Using PET-OMAD-S in UPET 0.3.1, we will search for the biaxial strain in the (0001) plane at which the volume per atom of Li3N (P6/mmm) comes to 11.000 Å³, allowing a deviation of 0.040 Å³. Keep in mind that runs can only be done at the following settings: -2, -1, 0, +1 and +2 %.

To begin, a run at 0 % yields 10.812 Å³.

So far the value is too low. Since stretching a crystal usually gives it more volume, the next setting should lie on the side this points to, so we try +1 %. It gives 10.994 Å³.

Here the result matches the target of 11.000 Å³ within the tolerance, and the search ends.